The question here is at which pressure the mean nearest-neighbour distance of HfO2 (P2_1/c) reaches 2.055 Å, within 0.001 Å. We answer it with PBEsol calculations in GPAW. You can choose from 0, 2.5, 5 and 7.5 GPa. Other settings cannot be run.

Running at 0 GPa first, we obtain 2.079 Å. The result so far is too high. Since pressure usually brings the atoms closer together, the next run moves to 5 GPa, which gives 2.064 Å. From the last two runs, a linear estimate lands at about 8.0 GPa. The closest setting we have is 7.5 GPa. There the value is 2.055 Å. The result falls within the tolerance, which completes the search.